## Finding the biaxial strain in the (010) plane that gives Ga5SbAs4 (Imm2) a target density

For Ga5SbAs4 (Imm2), the biaxial strain in the (010) plane is varied until the density reaches 5.34 g/cm³ within 0.01 g/cm³. All runs use PBEsol in VASP 6.6.1. Calculations can be performed at 0, +0.5, +1 and +1.5 % only.

The initial run is made at 0 % and gives 5.38 g/cm³. The current value is too high. Since stretching a crystal usually lowers its density, the next run uses +0.5 %, which gives 5.34 g/cm³. This is within the tolerance of the target, and the search ends after two runs.